Our search covers 12 crystals of space group Pm. The target is a formation energy of -1.642 eV/atom with a tolerance of 0.050 eV/atom. Each step is one calculation with PBE+D3(BJ) in GPAW. The mean atomic mass of every candidate is known beforehand and is shown below.

| candidate | mean atomic mass (u) |
|---|---|
| Bi2Sb2TeSe5 | 118 |
| Nb2Bi2TeSe7 | 107 |
| Re2Sn2SeS7 | 76 |
| Nb3MoSe4S4 | 68 |
| CrMoS3O3 | 37 |
| CdSn5O6 | 67 |
| TaPtTe2Se2 | 132 |
| Ti2IBr2Cl3 | 61 |
| Zr4SeS7 | 56 |
| Al8Te2Se5S | 56 |
| TiMo3Se4S4 | 65 |
| VInP2Br2 | 65 |

A trend from earlier results guides the choice. Among crystals of space group Pm, those whose mean atomic mass is higher mostly have a formation energy that is higher.

1. First in line is Nb2Bi2TeSe7. The calculated formation energy is -0.445 eV/atom.
2. That is too high, so next we pick a crystal with a lower mean atomic mass: Zr4SeS7, at 56 u. It gives -1.642 eV/atom.

Zr4SeS7 meets the target with -1.642 eV/atom. The search ends after two runs.